Finding a target maximum zone-centre phonon frequency without LO shift among crystals that contain germanium

Which of 10 crystals that contain germanium has a maximum zone-centre phonon frequency without LO shift of 359 cm⁻¹, within 30 cm⁻¹? I calculate the maximum zone-centre phonon frequency without LO shift with MACE-MPA-0 in MACE 0.3.16, one candidate at a time. The mean atomic mass is known for all candidates. The table below shows it.

```
candidate,structure,mean atomic mass (u)
SiGe9,R3m,68.2
Hf3SiGe2O12,P2,50.0
Y2GeO4,I4/mmm,44.9
ZrTiSi3Ge,C2,49.3
AlFe6Ge2,P-62m,56.4
Mg3ZnGe2O8,R-3m,29.4
LiCo2Ge,Heusler,49.4
Si2GeO6,C2,25.0
NiPd5Ge3,Amm2,89.9
SrGeO3,R32,41.6
```

To pick candidates, I rely on what earlier results show for crystals that contain germanium: those with a higher mean atomic mass mostly have a lower maximum zone-centre phonon frequency without LO shift.

The first candidate is Si2GeO6, and its maximum zone-centre phonon frequency without LO shift comes out as 1084 cm⁻¹.

I need a lower value, so I go to a crystal with a higher mean atomic mass. For SiGe9, with 68.2 u, I get 345 cm⁻¹.

That fits 359 cm⁻¹ within the tolerance, and the search ends after two runs.